We seek, among 10 crystals of three elements, one whose formation energy is -1.1794 eV/atom within 0.0900 eV/atom, calculating the formation energy of one candidate at a time with PW91 in SIESTA. For each candidate, the mean nearest-neighbour distance is already available from earlier calculations:

| candidate | mean nearest-neighbour distance (Å) |
|---|---|
| ZrCo2Si6 (Immm) | 2.402 |
| AgTcO4 (I4_1/a) | 1.879 |
| HfNiSi (half-Heusler) | 2.509 |
| AlCoMo2 (F-43m) | 2.642 |
| InNiO3 (P6_3/mmc) | 1.956 |
| PdMoGe (P4/nmm) | 2.623 |
| TaW2O8 (Cmmm) | 1.949 |
| TaNbP2 (Imm2) | 2.542 |
| Li2SiO3 (Cmc2_1) | 1.745 |
| GeSb2Se4 (I-4m2) | 2.858 |

Trend for crystals of three elements from earlier results: larger mean nearest-neighbour distance, mostly higher formation energy. The candidates are chosen accordingly.

For GeSb2Se4, the first candidate, the formation energy is -0.1760 eV/atom. The result exceeds the target. Next: HfNiSi, whose mean nearest-neighbour distance is smaller (2.509 Å). Result: -0.7978 eV/atom. The linear estimate for the mean nearest-neighbour distance is about 2.295 Å, and of the remaining candidates ZrCo2Si6 comes nearest, with 2.402 Å. It gives -0.3749 eV/atom. Result for ZrCo2Si6: further from the target, against expectation from mean nearest-neighbour distance. The search continues nonetheless. Since the last result is too high, the next candidate has a smaller mean nearest-neighbour distance: TaW2O8, at 1.949 Å, giving -2.3659 eV/atom. Too low, so a crystal with a larger mean nearest-neighbour distance is next: InNiO3, with mean nearest-neighbour distance 1.956 Å. It gives -1.1731 eV/atom. This meets the target of -1.1794 eV/atom, so the search ends with this crystal.